### Screening crystals that contain titanium for a given bulk modulus

Which of 11 crystals that contain titanium has a bulk modulus of 114 GPa, within 2 GPa? We compute the bulk modulus one candidate at a time with PET-MAD-S 1.6+D3(BJ) in UPET 0.3.1. Each candidate's mean nearest-neighbour distance, from earlier calculations:

```json
[
  {"candidate": "CsRbTiF6 (P3m1)", "mean nearest-neighbour distance (Å)": 2.13},
  {"candidate": "HfTiS4 (I-4)", "mean nearest-neighbour distance (Å)": 2.28},
  {"candidate": "Ti2SnPbO6 (I4mm)", "mean nearest-neighbour distance (Å)": 1.96},
  {"candidate": "HfTiN2Cl2 (P2_1/m)", "mean nearest-neighbour distance (Å)": 2.19},
  {"candidate": "TiPt2Se4S2 (Cm)", "mean nearest-neighbour distance (Å)": 2.44},
  {"candidate": "TiSnO3 (P4mm)", "mean nearest-neighbour distance (Å)": 1.94},
  {"candidate": "TiMo3Se2S6 (Cm)", "mean nearest-neighbour distance (Å)": 2.42},
  {"candidate": "Ti2BrN2Cl (Pmm2)", "mean nearest-neighbour distance (Å)": 2.17},
  {"candidate": "TiPbCl6 (R3)", "mean nearest-neighbour distance (Å)": 2.41},
  {"candidate": "Na2TiMoO6 (R3)", "mean nearest-neighbour distance (Å)": 1.93},
  {"candidate": "Hf3TiS8 (P2/m)", "mean nearest-neighbour distance (Å)": 2.48}
]
```

Among crystals that contain titanium, a larger mean nearest-neighbour distance has mostly gone with a lower bulk modulus in earlier results. The choice follows this.

1. The search begins with TiMo3Se2S6, at 42 GPa.
2. Too low. Next is Na2TiMoO6, with the smaller mean nearest-neighbour distance of 1.93 Å, giving 114 GPa.

The target, 114 GPa, is met within tolerance, so the search ends with this crystal after two runs.